Which of 8 crystals that contain zinc has a band gap of 1.711 eV, within 0.080 eV? The band gap is computed one candidate at a time with WC in SIESTA.

The formation energy of every candidate is already known from previous calculations:

<table>
<tr><th>candidate</th><th>formation energy (eV/atom)</th></tr>
<tr><td>VZn3 (Cu3Au type)</td><td>−0.074</td></tr>
<tr><td>VZn3N3 (P6_3/mmc)</td><td>−0.493</td></tr>
<tr><td>MgZnSe2 (Pmn2_1)</td><td>−0.927</td></tr>
<tr><td>Zn3CdSeS3 (P3m1)</td><td>−0.702</td></tr>
<tr><td>MgZn2S3 (I-4m2)</td><td>−1.026</td></tr>
<tr><td>ZnNi (R-3m)</td><td>−0.177</td></tr>
<tr><td>Zn4AlGa7 (Amm2)</td><td>−0.001</td></tr>
<tr><td>ZnBeTeSe (P3m1)</td><td>−0.333</td></tr>
</table>

The choice uses a trend from earlier results for crystals that contain zinc: where the formation energy is higher, the band gap is mostly smaller.

I started with VZn3. Its band gap comes out as 0.000 eV. Fell short. Next, Zn3CdSeS3, whose formation energy is lower at −0.702 eV/atom, gives 0.808 eV. As the value fell short of the target, MgZn2S3, whose formation energy is lower at −1.026 eV/atom, was calculated next and gave 2.491 eV. Linear estimate: the target sits at a formation energy near −0.876 eV/atom. Of the remaining candidates, MgZnSe2 (−0.927 eV/atom) is closest, giving 1.887 eV. Short answer: no hit. If the results so far and the search rule hold, the wanted crystal should have its formation energy between −0.927 eV/atom and −0.702 eV/atom, and the untried candidates all lie outside that range. Closest result: MgZnSe2 with 1.887 eV.